**Tuning the density of AlCuO2 (P6_3/mmc) by biaxial strain in the (11-20) plane**

Goal: find the biaxial strain in the (11-20) plane that brings the density of AlCuO2 (P6_3/mmc) to 5.403 g/cm³ within 0.010 g/cm³, using r2SCAN calculations in the unnamed code. For this check, calculations are possible at -3.6, -2.4, -1.2 and 0 % only, and I cannot add intermediate settings.

The first run, at 0 %, gives 5.140 g/cm³. Status: the value is too low. From physics, stretching a crystal usually lowers its density. I therefore ran −1.2 % next, which returned 5.229 g/cm³. A straight line through the last two runs reaches the target at about −3.5 %. The nearest available setting is −3.6 %, which gives 5.405 g/cm³. That meets the target within tolerance. I ended the search after three runs.